## Selecting among crystals that contain arsenic by density of states near the Fermi level

This section records a search among 10 crystals that contain arsenic for one with a density of states near the Fermi level of 0.18 states/eV per atom, with a tolerance of 0.02 states/eV per atom. Candidates are calculated one after another with PBE using ABINIT. Before these calculations, the crystal structures were relaxed with PBEsol.

The mean atomic mass of each candidate is already known and is listed below.

\begin{tabular}{lrr}
\hline
candidate & structure & mean atomic mass (u) \\
\hline
AlAg2Ir2As & P4mm & 117.0 \\
Sc2TaVAl2As2 & Pm & 65.7 \\
InBAsP & P3m1 & 57.9 \\
AlIn2AsN2 & P3m1 & 59.9 \\
GaBSbAs & P3m1 & 69.3 \\
Ga3InAsN3 & P3m1 & 55.1 \\
BaHgAs & P6\_3/mmc & 137.6 \\
InBSbAs & P3m1 & 80.6 \\
AlGaAsP3 & P3m1 & 44.1 \\
AlAg2Pt2As & P4mm & 118.0 \\
\hline
\end{tabular}

The choice is guided by earlier results for crystals that contain arsenic: within that group, those with a higher mean atomic mass mostly show a higher density of states near the Fermi level.

The first candidate is InBSbAs, with a density of states near the Fermi level of 0.41 states/eV per atom. Since the result exceeds the target, AlGaAsP3 is chosen next for its lower mean atomic mass of 44.1 u. Its value is 0.17 states/eV per atom. This crystal matches the target within the tolerance and is the one sought.